Matching a prescribed ionisation energy within a set of films that contain gallium

To find which of 10 films that contain gallium reaches an ionisation energy of 5.736 eV within 0.100 eV, the candidates are calculated one by one with HSE06 in VASP. Prior to the calculations reported here, each structure was relaxed with PBE.

Listed in the following table is the band gap of each candidate, as obtained in earlier calculations.

\begin{tabular}{lrrr}
\hline
candidate & crystal structure & film & band gap (eV) \\
\hline
Ga2InSb3(010) & Imm2 & 20.2 Å & 0.841 \\
Al4GaSb5(11-20) & R3m & 8.8 Å & 1.346 \\
Ga2In2AsP3(11-20) & R3m & 4.1 Å & 2.528 \\
Ga3Sb2P(100) & I-4m2 & 8.5 Å & 1.029 \\
Ga3InO6(100) & – & 12 Å, In at the surface & 3.558 \\
AlGa2SbP2(11-20) & P3m1 & 4.1 Å & 2.510 \\
AlGaInAs3(100) & Imm2 & 6.2 Å & 0.860 \\
Al2Ga3P5(11-20) & R3m & 7.8 Å & 2.058 \\
ScGaO3(100) & C2/m & 12.7 Å & 5.139 \\
GaInS3(11-20) & R3c & 12.9 Å & 2.455 \\
\hline
\end{tabular}

As earlier results for films that contain gallium show, those with a larger band gap tend to have a higher ionisation energy, which serves as a guide in choosing candidates.

With Ga3Sb2P(100) as the first candidate, the result is 4.955 eV. With the value too low, Al2Ga3P5(11-20) follows, having a larger band gap of 2.058 eV. It gives 6.000 eV. Drawing a straight line through the last two results places the target near a band gap of 1.798 eV. The closest remaining candidate is Al4GaSb5(11-20), with 1.346 eV, which yields 5.211 eV. Taken together, the three runs narrow the expected band gap of the wanted crystal to the range between 1.346 eV and 2.058 eV, with 5.736 eV as the aim. None of the candidates not yet tried lies in that range, so the search stops here. The closest value obtained was 6.000 eV, for Al2Ga3P5(11-20).